Task: find which of 13 crystals of space group P3m1 has a lattice parameter a of 3.33 Å, within 0.03 Å. The lattice parameter a is calculated for one candidate at a time, with RPBE+D3 in GPAW. For every candidate, the mean atomic mass is known in advance. It is given below.

<table>
<tr><th>candidate</th><th>mean atomic mass (u)</th></tr>
<tr><td>AlGa2BAs2N2</td><td>44.39</td></tr>
<tr><td>Al2PN</td><td>24.74</td></tr>
<tr><td>AlGa2InAs2N2</td><td>57.39</td></tr>
<tr><td>SnPbP2</td><td>96.96</td></tr>
<tr><td>Ga4TeSe3</td><td>80.43</td></tr>
<tr><td>SiSnC2</td><td>42.70</td></tr>
<tr><td>GaInSb2</td><td>107.02</td></tr>
<tr><td>AlGa2SbAs2N2</td><td>58.26</td></tr>
<tr><td>SiPbP2</td><td>74.31</td></tr>
<tr><td>Na2CuBr2Cl</td><td>50.80</td></tr>
<tr><td>Si2SnC3</td><td>35.15</td></tr>
<tr><td>GePbP2</td><td>85.44</td></tr>
<tr><td>Ga4TeSe2S</td><td>74.56</td></tr>
</table>

Earlier results for crystals of space group P3m1 show that a higher mean atomic mass mostly goes with a larger lattice parameter a. This guides the choice.

1. The first run is on AlGa2InAs2N2. It gives 3.67 Å.
2. Too high. Next is a crystal with a lower mean atomic mass: Si2SnC3, at 35.15 u. It gives 3.26 Å.
3. A linear estimate puts the target at about 38.95 u in mean atomic mass. The nearest candidate left is SiSnC2, with 42.70 u. Result: 3.33 Å.

This crystal fits the target 3.33 Å. The search ends here, after three runs.